# Finding the biaxial strain in the (0001) plane that gives W4TeSe7 (P3m1) the wanted minimum direct gap

For W4TeSe7 (P3m1), the minimum direct gap should come to 1.07 eV, within 0.02 eV, and the task is to find the biaxial strain in the (0001) plane that does this. Calculations are made with PBE+D3(BJ) in GPAW 26.7.0. The setup allows runs at 0, +1, +2 and +3 %, with no settings in between or beyond these.

First run: at 0 %, the value is 1.19 eV. The starting point was the extreme setting, and the value it produced was too high. Because no setting lies further out, the remaining candidates are all on one side. Running +1 % gives 1.06 eV. The target of 1.07 eV is now met within the tolerance, so the search ends after two runs. Between the runs, an interpolation puts the exact value of 1.07 eV at about +0.92 %.